Search for the strain along [0001] under uniaxial stress that yields a specified mean nearest-neighbour distance in SiGe4Sn3 (P3m1)

Runs at different values of the strain along [0001] under uniaxial stress were performed with GFN1-xTB in tblite 0.8.0 in order to bring the mean nearest-neighbour distance of SiGe4Sn3 (P3m1) to 2.5678 Å, within 0.0008 Å. Only the settings 0, +1, +2 and +3 % could be sampled in the runs.

At +3 %, a value of 2.5782 Å is obtained.

It is known that stretching a crystal usually moves its atoms apart. With the value so far too high, +2 % was therefore calculated next, giving 2.5733 Å.

Assuming a linear dependence between the last two points, the target would be reached at about +0.9 %. At +1 %, the nearest setting available, 2.5676 Å is obtained.

Since the deviation from 2.5678 Å is within the tolerance, this setting was accepted and the search was terminated after three runs.